Here we have 9 crystals of space group P2_12_12, and we want the one whose mean nearest-neighbour distance is 2.4062 Å, give or take 0.0200 Å. The mean nearest-neighbour distance of each candidate gets calculated with PET-OMat-S in UPET, one after the other.

The table gives the mean atomic mass for all the candidates, known beforehand.

| candidate | mean atomic mass (u) |
|---|---|
| HfTiO4 | 48.4 |
| WMoC | 97.3 |
| HfNbO4 | 55.9 |
| OsAsP | 98.7 |
| FeRuSb4 | 107.3 |
| ZrTiO4 | 33.8 |
| ZrTiS4 | 44.6 |
| FeSeS | 55.6 |
| SiGeO4 | 27.5 |

Because earlier results for crystals of space group P2_12_12 show a higher mean atomic mass mostly paired with a larger mean nearest-neighbour distance, the mean atomic mass guides which candidate to try.

The search opens with WMoC, with a mean nearest-neighbour distance of 2.1111 Å.

Below the target. Next is FeRuSb4, whose mean atomic mass is higher at 107.3 u, giving 2.5881 Å.

A linear estimate from the last two results suggests a mean atomic mass of roughly 103.5 u. The nearest remaining candidate is OsAsP, with 98.7 u, and it gives 2.3915 Å.

So this is the crystal we were looking for.